## Matching a chosen entropy at 298 K within crystals that contain caesium

Which of these 10 crystals that contain caesium comes to an entropy at 298 K of 51 J/(K·mol of atoms) within 1 J/(K·mol of atoms)? Candidates are taken one at a time, with PBEsol calculations in VASP.

The mean atomic mass of every candidate is already known and is listed below.

| candidate | structure | mean atomic mass (u) |
|---|---|---|
| Cs4HF3 | Pm-3m | 73.71 |
| CsRb3Cl4 | Pm-3m | 66.39 |
| Cs3Br2Cl | P-3m1 | 99.00 |
| CsLiSe | P4/nmm | 72.94 |
| CsCl | CsCl type | 84.18 |
| Cs3RbBr4 | Pm-3m | 100.48 |
| CsCaF3 | cubic perovskite | 46.00 |
| Cs2NaYF6 | Fm-3m | 49.17 |
| CsRbI2 | P4/mmm | 118.04 |
| CsBiSe2 | R-3m | 124.96 |

The choice is steered by earlier results for crystals that contain caesium, in which mean atomic mass and entropy at 298 K mostly rise together, a higher mean atomic mass going with a higher entropy at 298 K. The first candidate is Cs4HF3, and its entropy at 298 K comes out as 44 J/(K·mol of atoms). Since that is too low, Cs3Br2Cl is run next for its higher mean atomic mass (99.00 u). It gives 55 J/(K·mol of atoms). A straight line through the last two results puts the target at a mean atomic mass of about 89.80 u. Of those left, CsCl (84.18 u) is nearest, and it gives 51 J/(K·mol of atoms). That matches the target of 51 J/(K·mol of atoms). Search closed after three runs.